### Selecting from crystals of space group R3m that contain arsenic by minimum direct gap

The question is which of 11 crystals of space group R3m that contain arsenic has a minimum direct gap of 1.221 eV to within 0.040 eV. The minimum direct gap is obtained candidate by candidate from r2SCAN calculations in the unnamed code. The calculations use crystal structures that had already been relaxed with another method, PBEsol.

For each candidate, the mean atomic mass is known in advance, as the following table shows.

| candidate | mean atomic mass (u) |
|---|---|
| AlGa2In2As5 | 77.07 |
| AlInAs2 | 72.91 |
| Ga3AlAs4 | 66.98 |
| GaAlAs2 | 61.64 |
| AlGa4As5 | 68.05 |
| GaInAs2 | 83.60 |
| In5As3P2 | 86.08 |
| In2AsP | 83.88 |
| Al3Ga2SbAs4 | 64.18 |
| Ga5AsP4 | 54.74 |
| Ga4InAs5 | 76.83 |

Since earlier results for crystals of space group R3m that contain arsenic show that a higher mean atomic mass mostly comes with a smaller minimum direct gap, we choose the next candidate with this in mind.

For the first candidate, In5As3P2, the calculation gives 0.442 eV. Since the result is below the target, we turn to a crystal with a lower mean atomic mass, namely AlGa4As5 (68.05 u). It gives 1.153 eV. Drawing a straight line through the last two results, we expect the target near a mean atomic mass of 66.33 u. The closest remaining candidate is Ga3AlAs4 (66.98 u), which yields 1.194 eV. This crystal satisfies the target of 1.221 eV, which ends the search.